# Selection of a crystal with a target Fermi velocity from crystals of the NiAs type

Which of 9 crystals of the NiAs type has a Fermi velocity of 9.137 ×10⁵ m/s, within 0.200 ×10⁵ m/s? The candidates are calculated one by one with LAK in VASP 6.6.1. All values refer to crystal structures that had been relaxed with r2SCAN in an earlier step. The mean atomic mass of each candidate is already known and is listed below.

```
candidate  mean atomic mass (u)
CoSi                      43.51
CoAs                      66.93
NbS                       62.48
PtGe                     133.86
PtPb                     201.14
PtSb                     158.42
CoSb                      90.35
PtSn                     156.90
AuSn                     157.84
```

The choice is guided by earlier results for crystals of the NiAs type, in which those with a higher mean atomic mass mostly also have a higher Fermi velocity.

The first candidate is NbS, whose Fermi velocity comes out as 5.533 ×10⁵ m/s. The result lies below the target. Moving to a higher mean atomic mass, the next candidate is PtSn, at 156.90 u, and it gives 10.853 ×10⁵ m/s. A straight line through the last two results puts the target at a mean atomic mass of about 126.44 u. Of those left, PtGe comes nearest (133.86 u), and it gives 9.104 ×10⁵ m/s. This crystal is the one looked for, and no further candidates need to be examined.